**Finding a crystal with a target mean nearest-neighbour distance among crystals of three elements**

Which of 12 crystals of three elements has a mean nearest-neighbour distance of 2.41 Å, within 0.04 Å? To answer this, we run PBEsol calculations in GPAW 26.7.0, one candidate at a time. For every candidate, the mean atomic mass is already known. The table shows these values.

```
candidate	structure	mean atomic mass (u)
TaVN2	P3m1	65
NbAlO4	Pmn2_1	31
Ta3WS8	Cmmm	82
TaWMo	Cmmm	154
TiTa2C3	Immm	74
TaCu3S4	P-43m	62
In3SbP2	P3m1	88
ZnSO4	F-43m	27
HfTaO4	P4/mmm	71
Al2CoNi	Cm	43
InAu10Bi	C2	191
HfSi2N4	P2_1/m	42
```

To choose the next candidate, I rely on earlier results for crystals of three elements: those with a higher mean atomic mass mostly have a larger mean nearest-neighbour distance.

The search opens with InAu10Bi, which gives 2.88 Å.

This is above the target, so we pick a crystal with a lower mean atomic mass next: TaWMo, with a mean atomic mass of 154 u. It gives 2.73 Å.

A linear estimate from the last two results points to a mean atomic mass of about 75 u. TiTa2C3 comes closest among those left, with 74 u, and gives 2.19 Å.

We fit a straight line to the last two results and obtain a mean atomic mass of about 107 u for the target. The closest remaining candidate, In3SbP2 with 88 u, gives 2.58 Å.

A straight line through the last two results places the target at a mean atomic mass of about 82 u. Of the remaining candidates, Ta3WS8 comes closest (82 u), and it gives 2.39 Å.

This matches 2.41 Å within the tolerance, so the search ends here after five runs.